**Volume per atom of NbW (Cmmm) as a function of strain along [010] under uniaxial stress**

At which strain along [010] under uniaxial stress does the volume per atom of NbW (Cmmm) reach 16.783 Å³, within 0.005 Å³? Calculations with r2SCAN in the unnamed code are used to find out. Runs can be done only at -1.5, -0.75, 0, +0.75 and +1.5 %, and at no other settings.

The first run, at 0 %, gives 16.763 Å³. The value so far is too low. Since stretching a crystal usually gives it more volume, the next run uses +1.5 %, which gives 16.814 Å³.

By a linear estimate from the last two points, the target sits at about +0.59 %. The run at +0.75 %, the closest available, gives 16.786 Å³. Close enough to 16.783 Å³, so no further runs are needed.